The aim is to find the share of Sn replaced by Pb at which SnSe (rock salt) has a volume per atom of 26.5 Å³, within 0.1 Å³. Each run is a PET-OMAD-S calculation in UPET. No settings other than 0, 25, 50, 75 and 100 % can be run.

The first run, at 0 %, gives 26.3 Å³. The value from the first run, taken at a range limit, is under the target. The search continues on the one open side with 50 %, which gives 27.4 Å³.

The target lies between the results at 0 % and 50 %, so the next run is at 25 %. It gives 26.9 Å³. Between the neighbouring settings 0 % and 25 % the result passes through 26.5 Å³, yet neither is within tolerance. The nearer of the two is 0 %, giving 26.3 Å³. The linear estimate for the target is about 8 %.

For reference, the runs described so far, in the order they were made:

```
share replaced (%),volume per atom (Å³)
0,26.3
50,27.4
25,26.9
```